The task is to find the pressure at which La (P6_3/mmc) has a lattice parameter a of 3.65 Å. A deviation of 0.01 Å is allowed. Each run uses PBEsol in Quantum ESPRESSO 7.5. Only a fixed set of settings is available. These are 0, 0.5, 1, 1.5 and 2 GPa.

The first run is at 0 GPa. It gives 3.67 Å. Our value is too high. It is known that pressure usually shortens the lattice parameters. This points to 1 GPa as the next setting. With 1 GPa, the value is 3.63 Å. A straight line through the last two runs reaches the target at about 0.50 GPa. The nearest available setting is 0.5 GPa. It gives 3.65 Å. The value lies within the tolerance. We stop after three runs.